### Share of Te replaced by Se as a control on the volume per atom of CdCu2SiTe4 (Aem2)

We ask at which share of Te replaced by Se the volume per atom of CdCu2SiTe4 (Aem2) reaches 27.609 Å³, within 0.300 Å³, and answer with PBEsol calculations in the unnamed code. Runs are available at 0, 12.5, 62.5, 87.5 and 100 % and at no other setting.

Our first run uses 87.5 % and returns 22.867 Å³.

This is too low, and one run does not show which way to go, so we try 100 % next. It gives 22.248 Å³.

The last step goes the wrong way, so we try 62.5 %, on the other side. It gives 24.182 Å³.

Since the last step goes the right way but stops short, we move on to 12.5 % and get 26.830 Å³.

Still short of the target, we push on in the same direction to 0 %, which gives 27.503 Å³.

That meets the target of 27.609 Å³ within the tolerance, and the search stops after five runs.

The following table records all runs of this study in the sequence in which we perform them.

| share replaced (%) | volume per atom (Å³) |
|---|---|
| 87.5 | 22.867 |
| 100 | 22.248 |
| 62.5 | 24.182 |
| 12.5 | 26.830 |
| 0 | 27.503 |